Finding the biaxial strain in the (001) plane that gives Ta5Si3 (I4/mcm) a chosen in-plane stress

We searched for the biaxial strain in the (001) plane that gave Ta5Si3 (I4/mcm) an in-plane stress of −5.3 GPa, within 0.7 GPa. The calculations used PBEsol in VASP. Runs were possible only at -1.6, -0.8, +0.8 and +1.6 %.

First we tried +0.8 %. That gave 3.4 GPa.
We had a value that was too high. The physics was clear: more stretching needs more tensile stress. So −0.8 % came next. Its result was −3.6 GPa.
We had moved the right way, though not enough. A run at −1.6 % gave −7.3 GPa.
The target of −5.3 GPa fell between the results for −1.6 % and −0.8 %. These were neighbours among the settings. Neither came within the tolerance. The search found no setting. The nearest result was −3.6 GPa, for −0.8 %. A linear estimate put the target at about −1.17 %.